In this part we want to find which of 11 crystals of space group P4/mmm has a density of 7.2 g/cm³, within 0.2 g/cm³. The density is calculated for one candidate at a time with r2SCAN in the unnamed code. The known mean atomic mass values of the candidates are these:

```
candidate   mean atomic mass (u)
Ba2SrTi3O9                  43.3
Ti4Al5Ag                    43.4
Sc2GaAg                     66.9
Nb3W                       115.6
LuAlBi2O6                   71.6
TiAl3Ni2                    41.0
Sr2CaHf3O9                  59.7
Mn2NiPd                     68.7
ZrCrN2                      42.8
CsLiNb2O6                   42.2
VAg3                        93.6
```

For crystals of space group P4/mmm, a higher mean atomic mass usually goes along with a higher density, based on earlier results. This helped us choose the next candidate.

1. For ZrCrN2, our first candidate, we get a density of 6.5 g/cm³.
2. That falls short of the target. Moving to a higher mean atomic mass, we tried Ti4Al5Ag at 43.4 u, which gives 4.5 g/cm³.
3. For Ti4Al5Ag, the result moved away from the target, against the rule of thumb, so the mean atomic mass is not all that counts. We carried on with the search. To bring the value up, LuAlBi2O6 is calculated next, with a higher mean atomic mass of 71.6 u. It yields 9.3 g/cm³.
4. A linear estimate based on the last two results gives a mean atomic mass of about 59.3 u. Of the remaining crystals, Sr2CaHf3O9 is closest at 59.7 u, and its result is 7.2 g/cm³.

So this is the crystal we were looking for.